Which biaxial strain in the (0001) plane gives Al4C3 (R-3m) a band gap of 1.975 eV, within 0.010 eV? We address this with HSE06 calculations in VASP 6.6.1. Structural relaxation preceded these calculations and used PBE. Calculations are available only at 0, +1.5, +3 and +4.5 %.

The initial setting is 0 %. It yields 2.189 eV. The first run used a setting at one end of the range and gave a value that is too high. Only settings on one side remain. The next run therefore uses +1.5 %, which gives 2.186 eV. The direction is correct and the distance is not yet sufficient. A run at +4.5 % returns 1.974 eV. The target, 1.975 eV, is thus met within the tolerance. In total the search took three runs.

The following table records each run in the sequence in which it was carried out.

```
strain (%)  band gap (eV)
0                   2.189
1.5                 2.186
4.5                 1.974
```